Setting the minimum direct gap of GaP (wurtzite) by varying the biaxial strain in the (0001) plane

We determine the biaxial strain in the (0001) plane at which GaP (wurtzite) has a minimum direct gap of 1.986 eV. The tolerance is 0.030 eV. Calculations use HSE06@PBE as implemented in GPAW. All structures had been relaxed with r2SCAN before these calculations. Calculations are available only at -1.5, -0.75, 0, +0.75 and +1.5 %.

We begin with 0 %, which gives 2.136 eV.

The first value is too high. To learn which way to move, we run at -1.5 %. This gives 2.421 eV.

Fitting a straight line to the last two points gives roughly +0.79 %. The nearest setting we can use is +0.75 %. It returns 1.996 eV.

With this result inside the tolerance, the search stops.